**The strain along [100] under uniaxial stress required for a chosen density in Ti2W5 (Fmmm)**

In this exercise, the strain along [100] under uniaxial stress is varied until the density of Ti2W5 (Fmmm) equals 14.62 g/cm³ within 0.01 g/cm³. The values are calculated with EAM using LAMMPS. Runs may be carried out at -1, 0, +1 and +2 %, and at no other settings.

The calculation at +1 %, our starting point, gives 14.68 g/cm³. We know from physics that stretching a crystal usually lowers its density. With the present value too high, the appropriate next setting is +2 %, and the calculation there gives 14.62 g/cm³. This lies within the tolerance of the target, and the search ends here after two runs.